I used PBEsol in GPAW to find which of 12 crystals of four elements reaches a formation energy of -1.449 eV/atom. The tolerance was 0.100 eV/atom, and each run covered one candidate.

The candidates and their known mean atomic mass:

| candidate | structure | mean atomic mass (u) |
|---|---|---|
| ZrHfNi4Si4 | Cmmm | 61.68 |
| La2MgTiO6 | P4/mmm | 44.60 |
| WMoSi3Ge | Pm | 72.78 |
| MgZn2CdS4 | Pm | 49.46 |
| SrRhSnO4 | I4mm | 53.32 |
| HfTi2WO8 | Pm | 48.84 |
| CoAg4PdSn2 | Pm | 104.28 |
| Ba3SrTa2O9 | P-3m1 | 67.03 |
| RuWSi3Ge | P4mm | 73.63 |
| BaAl2SnO6 | P4/mmm | 40.60 |
| Ni2PtRh2Ru | C2/m | 103.23 |
| SrCaTi2O6 | Imm2 | 31.94 |

Earlier results for crystals of four elements show that those with a higher mean atomic mass mostly have a higher formation energy. I used that to choose among the candidates.

La2MgTiO6 came first. Its formation energy is -3.230 eV/atom. This falls short. WMoSi3Ge has a higher mean atomic mass, 72.78 u, so I tried it next. It gives -0.416 eV/atom. A straight line through the last two results puts the target at a mean atomic mass of about 62.44 u. ZrHfNi4Si4 comes nearest among those left, at 61.68 u. It gives -0.860 eV/atom. The linear estimate from the last two results points to a mean atomic mass near 46.95 u. The closest remaining candidate is HfTi2WO8, with 48.84 u. Its result is -2.845 eV/atom. Joining the last two results with a straight line, the target falls at a mean atomic mass of about 57.87 u. Of the remaining crystals, SrRhSnO4 is closest, at 53.32 u. It gives -1.450 eV/atom. This is the one. The search among the crystals stops here.